For WSeS (Cm), a density of 8.63 g/cm³ is wanted, within 0.02 g/cm³. The biaxial strain in the (100) plane that gives it is found from PBE+D3(BJ) calculations in VASP 6.6.1. No settings other than -1.6, -0.8, 0, +0.8 and +1.6 % can be used for the runs.

The first run is made at 0 %. It gives 8.75 g/cm³. +1.6 % is chosen next. The reason is that the current value is too high and stretching a crystal usually lowers its density. The run at +1.6 % gives 8.52 g/cm³. A straight line through the last two runs reaches the target at about +0.83 %. The nearest available setting is +0.8 %. It gives 8.63 g/cm³. With this, the tolerance is met after three runs. No further runs are made.